Screening of crystals that contain sodium for a wanted volume per atom

The search concerns 9 crystals that contain sodium, of which one with a volume per atom of 29.51 Å³ (within 0.40 Å³) is wanted. Each volume per atom is calculated separately with PET-OMat-S+D3(BJ) in UPET 0.3.1.

Known values of the mean atomic mass are given for all candidates in the following table.

```
candidate    structure  mean atomic mass (u)
NaInTe2         I4/mcm                    98
NaLaMg4As4        P2/m                    56
NaLaMg4Sb4        P2/m                    75
Na4SiCS6            C2                    27
NaLaMg4P4         P2/m                    38
NaLi5Sb2          P3m1                    38
NaLaMg4Bi4        P2/m                   110
Na2La2SbCl5     I4/mmm                    62
Cs2NaBiCl6       Fm-3m                    71
```

It is known from earlier results for crystals that contain sodium that the volume per atom is mostly larger when the mean atomic mass is higher. The search is directed accordingly. As the first candidate, NaLi5Sb2 is calculated, and its volume per atom comes out as 19.84 Å³. The result falls short of the target, and a candidate with a higher mean atomic mass is therefore chosen, namely NaInTe2 (98 u). It yields 29.81 Å³. The target value of 29.51 Å³ is reached with this crystal, after two runs in total.